I wanted the biaxial strain in the (11-20) plane at which AlN (wurtzite) has a minimum direct gap of 5.663 eV, to within 0.010 eV. To find it, I ran HSE06 in VASP. All structures come from an earlier relaxation with r2SCAN. I have -2.4, -1.6, -0.8 and 0 % to choose from when setting up runs, and nothing in between.

I started at 0 %, which gives 5.633 eV. Since the starting setting was already an extreme one and the result was too low, I could only move in one direction. The next run, with -1.6 %, gives 5.759 eV. The target lies between the results at -1.6 % and 0 %, so I tried -0.8 %, in between. It gives 5.702 eV. Result of the search: no setting fits. 5.663 eV falls between the results for the neighbouring settings -0.8 % and 0 %, outside the tolerance of both. Closest is 0 % (5.633 eV). A straight line through the two results crosses the target at about -0.35 %.